Goal: find the pressure at which the mean nearest-neighbour distance of SrO (rock salt) reaches 2.4983 Å, within 0.0070 Å. Calculations with SevenNet-0+D3(BJ) in SevenNet 0.13.0. The grid of settings is fixed at 0, 5, 10 and 20 GPa, so every run has to use one of these.

The first calculation, at 0 GPa, returns 2.5812 Å.

As pressure usually brings the atoms closer together, a value that is too high calls for a step toward 10 GPa. That run gives 2.4983 Å. This is within tolerance of the target, so the search ends.